Tuning the strain normal to the plane of Fe3Ni5 (Pmm2) by biaxial strain in the (001) plane

Here we look for the biaxial strain in the (001) plane at which the strain normal to the plane of Fe3Ni5 (Pmm2) equals 0.534 %, within 0.100 %, based on MEAM calculations in LAMMPS. Runs are available only at the following settings: -1, -0.5, +0.5 and +1 %.

A first run at +1 % yields -0.894 %. The value so far is too low. Since a crystal that is stretched in a plane usually gets thinner across it, the next setting to try is +0.5 %, and it gives -0.458 %. Drawing a straight line through the last two results puts the target near -0.64 %. The closest setting on offer is -0.5 %, and it gives 0.496 %. That is within the tolerance, so the search ends here.

All runs from this section are collected below, in the order in which they were made.

| strain (%) | normal strain (%) |
|---|---|
| 1 | -0.894 |
| 0.5 | -0.458 |
| -0.5 | 0.496 |